At what share of Na replaced by Li does the band gap of NaCNO (R3m) come to 4.54 eV, within 0.02 eV? Calculations with PBE in VASP provide the answer. Only a fixed set of settings could be run, namely 0, 33.3, 66.7 and 100 %.

The starting point was 66.7 %, where the value came out as 4.66 eV.

Too high a value and no indication of direction led to a second run, at 33.3 %, which yielded 4.53 eV.

With this value inside the tolerance, I ended the search, having made two runs.

Interpolating between the runs, exactly 4.54 eV would be reached at about 35.9 %.